For Cd3HgTe2Se2 (Pmm2), we search for the biaxial strain in the (001) plane that gives a mean nearest-neighbour distance of 2.683 Å, within 0.001 Å, using LDA as implemented in VASP. We compute this quantity only at -3, -2, -1 and 0 %.

The first run, at −3 %, gives 2.668 Å.

The value so far is too low. Since stretching a crystal usually moves its atoms apart, the next run uses −2 %, which gives 2.673 Å.

The straight line through the two most recent points crosses the target at roughly 0.0 %. Running at 0 %, as close as the settings allow, gives 2.683 Å.

The result meets the tolerance, and no further runs are needed.